Out of 8 crystals that contain phosphorus, the goal is one with a shear modulus of 28.0 GPa, within 0.4 GPa. Candidates are calculated one after another with PBE in the unnamed code.

Previous calculations have already provided the volume per atom of all candidates, as shown here:

| candidate | structure | volume per atom (Å³) |
|---|---|---|
| Mn4P | Pm-3m | 16.019 |
| Al2In3P5 | R3m | 24.088 |
| Al6Sb3AsP2 | Cm | 25.716 |
| AlIn2AsP2 | P3m1 | 25.416 |
| Ga3InP4 | P3m1 | 22.219 |
| SnP | rock salt | 21.854 |
| Al3In3Sb2AsP3 | P31m | 26.863 |
| Al5GaP6 | P31m | 20.887 |

Among crystals that contain phosphorus, a larger volume per atom has mostly gone together with a lower shear modulus in earlier results, and we can use that to pick candidates. Starting with Al2In3P5, the result is 36.3 GPa. That is too high, so the next candidate should have a larger volume per atom: Al3In3Sb2AsP3, with 26.863 Å³. It gives 28.2 GPa. So this crystal is the one, found after two runs.